Here's a search for the strain along the line at right angles to a shortest lattice vector under uniaxial stress at which ZrSn3S8 (single layer) has a band gap of 0.79 eV (tolerance 0.01 eV). All runs are PBE, done in FLEUR. The calculations can only be done at -1.5, -0.75, 0, +0.75 and +1.5 %. Any answer has to come from that set.

The first setting tried is 0 %, which gives 0.75 eV. That falls short of the target. To find the direction, the second run is at +0.75 %, giving 0.71 eV.

From the last two runs, a linear estimate gives about −0.75 %. The next run is at −0.75 %, the closest setting available, and it gives 0.79 eV. Good enough, as it's inside the tolerance, and the search ends there.